Calculations with PET-OMAD-S in UPET are used to determine the biaxial strain in the (001) plane at which the volume per atom of GeSn (Pmna) equals 28.535 Å³, within 0.020 Å³. Calculations are available only at the following settings: -0.5, 0, +0.5 and +1 %.

The first run, at 0 %, gives 28.301 Å³. It is known that stretching a crystal usually gives it more volume. As the value was too low, the search moved to +0.5 %, and the result was 28.427 Å³. A straight line through the last two runs reaches the target at about +0.93 %. The nearest available setting is +1 %, which gives 28.542 Å³. This lies within the tolerance of the target value, and the search ends here.